# Finding the pressure at which MgF2 (rutile) reaches a target lattice thermal conductivity at 300 K

To find out at which pressure the lattice thermal conductivity at 300 K of MgF2 (rutile) equals 20.37 W/(m K) to within 0.03 W/(m K), a series of PET-OMat-S calculations was run in UPET. Only the settings 0, 2, 4 and 6 GPa were available for the runs.

Starting at 0 GPa, the calculation returns 17.82 W/(m K).
A value below the target was obtained in the first run, which used a setting at one end of the range. The search is therefore continued on the one remaining side, with 2 GPa. The result is 19.50 W/(m K).
Since the last change moved the value the right way but not far enough, I went further to 4 GPa, where the result is 20.39 W/(m K).
As this falls within the allowed deviation from 20.37 W/(m K), the search stopped here, having taken three runs in total.
If one interpolates between the runs, the value of exactly 20.37 W/(m K) would lie at about 3.96 GPa.